The share of S replaced by Se required for a prescribed lattice parameter a in TaSnS4 (single layer)

At which share of S replaced by Se does TaSnS4 (single layer) attain a lattice parameter a of 3.497 Å within 0.006 Å? I address this question with WC in GPAW. The settings available to me were 0, 25, 62.5, 87.5 and 100 %, and I have no results in between.

My first run, at 87.5 %, gives 3.603 Å.

Since the result is too high and one run does not indicate the direction, I add a run at 62.5 %, which gives 3.566 Å.

Following a straight line through the last two runs, the target should lie near 16 %. The nearest available setting, 25 %, gives 3.515 Å.

The last two runs, joined by a straight line, put the target at roughly 12 %. At 0 %, the nearest available setting, I find 3.495 Å.

With 3.495 Å at 0 %, the target of 3.497 Å is reached after four runs.